**Finding the pressure that gives PbS (Cmcm) a prescribed density**

For PbS (Cmcm), the density depends on the pressure. The aim is to find the setting that gives 8.340 g/cm³ within a tolerance of 0.050 g/cm³, and r2SCAN+rVV10 calculations in VASP are used for this. Calculations can be carried out at the following settings only: 0, 2, 4, 6 and 8 GPa.

A starting value of 7.675 g/cm³ is obtained at 0 GPa. The next setting is fixed by the observation that pressure raises the density. As the present value is too low, the run is made at 4 GPa. It gives 8.307 g/cm³. Since this lies within the tolerance, no further run is needed.